Finding the strain along [010] under uniaxial stress that gives Si13Ge (Cm) the wanted transverse strain

Goal: the strain along [010] under uniaxial stress that brings the transverse strain of Si13Ge (Cm) to 0.365 %, within 0.040 %. Each run is a calculation with PBEsol in GPAW. For reference, the settings that can be run are -1.6, -0.8, +0.8 and +1.6 %. Values in between cannot be computed directly.

The run at +0.8 % comes out at -0.176 %. So far the result is too low. It is known that a crystal that is stretched in one direction usually shrinks across it. That points to -0.8 % as the next setting, and it gives 0.175 %. A linear estimate from the last two points puts the target near -1.67 %. I run at -1.6 %, the closest setting, and get 0.349 %. The result is within the tolerance, so no further runs are needed. The search took three runs in total.